## Tuning the density of AlNi (CsCl type) by pressure

At which pressure does the density of AlNi (CsCl type) come to 6.225 g/cm³, within 0.030 g/cm³? We answer this with calculations using PBEsol in GPAW. The setup permits runs at 0, 2, 4 and 8 GPa. No intermediate or further settings enter the calculation.

At 2 GPa, the first calculation yields 6.109 g/cm³. The current value is too low. Since pressure raises the density, the search moves to 8 GPa, which gives 6.300 g/cm³.

A straight line through the two latest runs points to about 5.6 GPa. The closest available setting, 4 GPa, returns 6.175 g/cm³. The search ends without a match. Settings 4 GPa and 8 GPa sit next to each other and their results enclose 6.225 g/cm³, yet both miss the tolerance. The nearer one is 4 GPa at 6.175 g/cm³. Interpolating linearly between them gives roughly 5.6 GPa.